Which of 10 films with (11-20) faces has an ionisation energy of 5.74 eV, to within 0.06 eV? We calculate the ionisation energy with r2SCAN in the unnamed plane-wave code, one candidate at a time. Below is the band gap of each candidate, taken from earlier calculations.

```
candidate           crystal structure                   film  band gap (eV)
CdHgTeS(11-20)                    R3m                  6.7 Å           1.28
CdCN2(11-20)                     R-3m                 12.3 Å           2.54
Mg2SeS(11-20)                       –  8 Å, S at the surface           3.74
ScAlGaN3(11-20)                  P3m1                  9.7 Å           2.31
MgZn2Cd2Te5(11-20)                R3m                  4.5 Å           2.72
HgZnTe2(11-20)                    R3m                  8.9 Å           1.42
Si3Sn(11-20)                      R3m       10.2 Å, H-capped           1.21
MgSe(11-20)                  wurtzite                  6.3 Å           3.41
Al3As2P(11-20)                   P3m1                  8.0 Å           1.59
SiGe(11-20)                  wurtzite        5.9 Å, H-capped           2.47
```

To choose the next candidate, we use a trend seen in earlier results for films with (11-20) faces: where the band gap is larger, the ionisation energy is mostly higher as well.

Our first candidate, ScAlGaN3(11-20), has an ionisation energy of 4.67 eV. The result is below the target. We therefore try Mg2SeS(11-20), with a larger band gap of 3.74 eV, and obtain 6.61 eV. The value lies above the target. Moving to a smaller band gap, we calculate SiGe(11-20), whose band gap is 2.47 eV, and get 5.23 eV. The last two results, joined by a straight line, reach the target at a band gap of roughly 2.94 eV. MgZn2Cd2Te5(11-20), with 2.72 eV, is the nearest candidate left, and its result is 5.75 eV. This crystal meets the requirement, which completes the search.